This search covers 13 crystals that contain tin. It looks for an elastic constant C12 of 40 GPa, within 5 GPa. Each run is a MACE-MPA-0+D3(BJ) calculation in MACE for a single candidate. Known values of the formation energy from earlier calculations are listed for all candidates.

```
candidate,structure,formation energy (eV/atom)
MoSnS4,P-6m2,-0.53
Sn3Se2S4,P3m1,-0.50
Zn2SiSnO6,R3,-2.01
Li8SnO6,P6_3cm,-2.03
MgSn3O4,I4mm,-1.71
Sn2TeS3,R-3m,-0.42
Sr2ZrSnO6,P4/m,-2.99
ZnSnO2,P4mm,-1.26
Zn4SiGeSn2O12,R3,-1.86
La2SnPbO6,R-3,-2.60
Mg2SiSnO6,R3,-2.62
ZrPdSn,half-Heusler,-0.78
ZnSn3O4,P4mm,-1.38
```

Guide for the search: earlier results for crystals that contain tin. In these, the elastic constant C12 is mostly lower where the formation energy is higher.

Run 1: ZrPdSn. Result: 102 GPa. Too high. The next pick is Sn2TeS3, whose formation energy is higher, at -0.42 eV/atom. It gives 24 GPa. The last two results define a straight line. It reaches the target near a formation energy of -0.49 eV/atom. Sn3Se2S4 is the nearest candidate left, at -0.50 eV/atom. It gives 40 GPa. This is the crystal looked for. The search concludes.